Task: find the thickness of a film with (100) faces at which the ionisation energy of Al2O3 (C2/m) reaches 6.73 eV, within 0.01 eV. Calculations with PBE+D3(BJ) in VASP answer this. Before the calculations, each structure was relaxed with LDA. Calculations can be set up at 5.7, 11.4, 17 and 22.7 Å and at no other settings.

A first calculation at 5.7 Å yields 6.93 eV. The first run already used a setting at the end of the range, and its value came out too high. That leaves only the settings on one side of it, so the next run uses 17 Å. It gives 6.73 eV. That meets the target within the tolerance. The search stops here after two runs.